Matching a target formation energy among crystals of space group Pmn2_1

This search uses r2SCAN in VASP to calculate the formation energy of 14 crystals of space group Pmn2_1, one at a time, until one comes to -1.786 eV/atom within 0.070 eV/atom. Earlier calculations already give the volume per atom of each candidate:

| candidate | volume per atom (Å³) |
|---|---|
| ScAlN2 | 11.922 |
| ScInN2 | 15.068 |
| CoPtSiGe | 14.011 |
| Zn2SeS | 21.089 |
| GaAlSb2 | 29.221 |
| GaInSb2 | 31.972 |
| CuAg2Pb | 18.688 |
| NbMoO4 | 11.395 |
| PtIrSiGe | 15.255 |
| K3AuSi3Ge | 29.500 |
| Al2SbAs | 26.023 |
| InPd2Sb | 19.553 |
| ZrTiPt2Si2 | 15.597 |
| InCuAg2 | 16.918 |

The choice is guided by a trend seen earlier for crystals of space group Pmn2_1: those with a larger volume per atom tend to have a higher formation energy.

1. First up is GaAlSb2, which gives -0.239 eV/atom.
2. That is too high, so a crystal with a smaller volume per atom is next: CoPtSiGe, whose volume per atom is 14.011 Å³. It gives -0.428 eV/atom.
3. Too high, so the next pick has a smaller volume per atom. That is NbMoO4, at 11.395 Å³, and it comes out at -2.422 eV/atom.
4. Joining the last two results with a straight line suggests a volume per atom near 12.229 Å³. Among those left, ScAlN2 is nearest with 11.922 Å³. It comes out at -1.757 eV/atom.

This crystal meets the target, so the search is done.